### Adjustment of biaxial strain in the (0001) plane to a target minimum direct gap in AlAsO4 (P3_121)

The target is a minimum direct gap of 6.844 eV for AlAsO4 (P3_121), with a tolerance of 0.007 eV. The biaxial strain in the (0001) plane is varied between runs, each calculated with PBE0@PBE in GPAW. The structures used here are those obtained earlier by relaxation with PBEsol. At settings other than 0, +1.5, +3 and +4.5 %, no runs could be done.

The search begins at +3 %, where the result is 6.762 eV. The value lies below the target. To establish the direction of change, a further run is made at +1.5 %, which yields 6.808 eV.

By a linear estimate based on the last two runs, the target lies at about +0.3 %. The next run is therefore at 0 %, with the result 6.846 eV. With this value the tolerance is met, and the search is complete.